A density of 2.22 g/cm³, within 0.10 g/cm³, is the target for a search among 15 crystals of space group P3m1. The calculations use rigid-ion Morse in LAMMPS, one candidate after another. The mean atomic mass of the candidates, known in advance, is listed below.

| candidate | mean atomic mass (u) |
|---|---|
| Ba2SrZr2SnO9 | 54 |
| Zn5NiO6 | 40 |
| MgZn7O8 | 38 |
| TiSiSn2O8 | 37 |
| ZrSi3O8 | 25 |
| Si3SnO8 | 28 |
| CaZn3O4 | 38 |
| Si3GeO8 | 24 |
| SiGe3O8 | 31 |
| ZrSn3O8 | 48 |
| Mg3Zn5O8 | 33 |
| Mg4GeSnO8 | 30 |
| Mg3ZnO4 | 25 |
| CaZn2O3 | 36 |
| ZrSi2SnO8 | 33 |

Earlier results for crystals of space group P3m1 show that those with a higher mean atomic mass mostly have a higher density. This guides the choice among the candidates.

1. First comes TiSiSn2O8. Its density is 2.52 g/cm³.
2. Since the value lies above the target, CaZn2O3 is chosen next for its lower mean atomic mass of 36 u. It yields 4.40 g/cm³.
3. This goes against the rule of thumb: the value for CaZn2O3 lies further from the target. Other factors besides the mean atomic mass play a part. To lower the result, a crystal with a lower mean atomic mass is taken: Si3GeO8 (24 u). Its result is 2.20 g/cm³.

The result lies within the tolerance, so this crystal is the one sought. The search took three runs.